Calculations with revPBE in the unnamed plane-wave code were used to locate the volume per atom at which the pressure of Zr (bcc) came to −7.8 GPa, within 0.9 GPa. Only the settings 20.55, 21.484, 22.419, 23.243, 23.352, 24.286, 25.22 and 26.154 Å³ were available for the calculations.

The starting point was 21.484 Å³, with a result of 7.8 GPa.

Because a smaller volume means a higher pressure and the last result was too high, the search proceeded to 24.286 Å³. This run gave −3.1 GPa.

Drawing a straight line through the last two points gave an estimate of about 25.49 Å³. The nearest available setting was 25.22 Å³, which gave −5.7 GPa.

A straight line through the last two runs reached the target at about 25.97 Å³. The nearest available setting, 26.154 Å³, gave −7.9 GPa.

This met the target of −7.8 GPa within the tolerance, completing the search after four runs.